The question was which of 13 crystals that contain zirconium would give a mean nearest-neighbour distance of 2.73 Å, with a tolerance of 0.03 Å. Candidates were calculated one after the other with r2SCAN in VASP 6.6.1. For all candidates, the mean atomic mass was available in advance, as listed in the following table.

| candidate | mean atomic mass (u) |
|---|---|
| ZrSnPb2O6 (R3m) | 72.0 |
| Zr3HfO8 (P-4m2) | 48.3 |
| ZrIrSb (half-Heusler) | 135.1 |
| Sr2ZrHfO6 (P4mm) | 54.1 |
| Zr5Hf5Pt6 (Amm2) | 157.4 |
| Ba2ZrHfO6 (Fm-3m) | 64.0 |
| ZrMoSiC (R3m) | 56.8 |
| Zr6FeS2 (P-62m) | 74.1 |
| ZrPtGe (half-Heusler) | 119.6 |
| ZrTa (P-3m1) | 136.1 |
| CaZrO3 (Cm) | 35.9 |
| Zr2TiNbSi4 (Pm) | 54.4 |
| ZrRuSb (P31m) | 104.7 |

Among crystals that contain zirconium, earlier results indicated that the mean nearest-neighbour distance was mostly larger where the mean atomic mass was higher. The search was guided by this. The search began with CaZrO3. Its mean nearest-neighbour distance was calculated as 2.09 Å. Because the last result was too low, ZrPtGe, with a higher mean atomic mass of 119.6 u, was calculated next and gave 2.67 Å. A linear estimate based on the last two results gave a mean atomic mass of about 128.3 u. ZrIrSb, with 135.1 u, came nearest of the candidates left and gave 2.74 Å. That result matched 2.73 Å within the tolerance, so the search stopped after three runs.